To answer at which pressure the mean nearest-neighbour distance of Cu2AgAuSn2 (I4mm) reaches 2.6407 Å within 0.0010 Å, runs with PBEsol in VASP are carried out. Within this work, runs are possible at 0, 1.5, 3 and 4.5 GPa and at no other settings.

A first run is made at 0 GPa and gives 2.6696 Å.

It is known that pressure usually brings the atoms closer together. With the present value too high, the next run therefore uses 1.5 GPa, which yields 2.6590 Å.

Linear estimation from the last two runs gives about 4.1 GPa. Of the available settings, 4.5 GPa lies nearest, and it yields 2.6407 Å.

This is within the tolerance, so the search ends here.